Here we're looking for the thickness of a film with (100) faces that gives Rb2SiI5Br (I4mm) a band gap of 1.358 eV, within 0.030 eV. The calculations are done with r2SCAN in the unnamed code. Keep in mind that the choices are 3.9, 7.9, 11.8 and 15.8 Å. We can't do a run at any other setting.

Starting at 7.9 Å, we get 1.061 eV. That's too low, and from one run we can't tell which way to go, so we try 15.8 Å. It gives 0.710 eV.

We moved away from the target there, so next we go to 3.9 Å, on the opposite side, which gives 1.355 eV. That lands inside the tolerance around the target of 1.358 eV, so we stop.